**Picking a crystal by its density among crystals of space group Pmmm that contain platinum**

We search 13 crystals of space group Pmmm that contain platinum for a density of 10.91 g/cm³, within 0.30 g/cm³, calculating one candidate after another with PBEsol in VASP 6.6.1.

Here is the mean atomic mass of every candidate, which we know beforehand.

```json
[
  {"candidate": "FeCoNi2Pt4", "mean atomic mass (u)": 126.6},
  {"candidate": "MnFePd5Pt", "mean atomic mass (u)": 104.7},
  {"candidate": "TiCoCuPt", "mean atomic mass (u)": 91.4},
  {"candidate": "NiPdPtRu", "mean atomic mass (u)": 115.3},
  {"candidate": "AlCuAgPt", "mean atomic mass (u)": 98.4},
  {"candidate": "Fe3Ni4Pt", "mean atomic mass (u)": 74.7},
  {"candidate": "MnCoNi3Pt3", "mean atomic mass (u)": 109.4},
  {"candidate": "CoPdPtW", "mean atomic mass (u)": 136.1},
  {"candidate": "MnCoNiPt", "mean atomic mass (u)": 91.9},
  {"candidate": "Al6PtIr2", "mean atomic mass (u)": 82.4},
  {"candidate": "CoNiPt2", "mean atomic mass (u)": 126.9},
  {"candidate": "Mn2Ni5Pt", "mean atomic mass (u)": 74.8},
  {"candidate": "Ti2TaPtSi4", "mean atomic mass (u)": 73.0}
]
```

The choice follows a trend seen for crystals of space group Pmmm that contain platinum. Earlier results show that a higher mean atomic mass mostly comes with a higher density. Starting with MnCoNiPt, we get 12.87 g/cm³. Since that is too high, we choose Mn2Ni5Pt, with a lower mean atomic mass of 74.8 u, and obtain 10.86 g/cm³. So this crystal is the one we were looking for.